This entry tracks a search over biaxial strain in the (110) plane for ScN (rock salt). The target is a volume per atom of 11.637 Å³ within 0.020 Å³, and each run uses r2SCAN in the unnamed code. Only -0.75, 0, +0.75 and +1.5 % are available as settings for the runs.

The search starts at 0 %, which gives 11.376 Å³. With the value too low and the fact that stretching a crystal usually gives it more volume, +0.75 % is the next setting to run. It yields 11.510 Å³. Drawing a straight line through the two latest results puts the target at about +1.46 %, so +1.5 % is used as the nearest available setting. Result: 11.647 Å³. Close enough to 11.637 Å³. Done after three runs.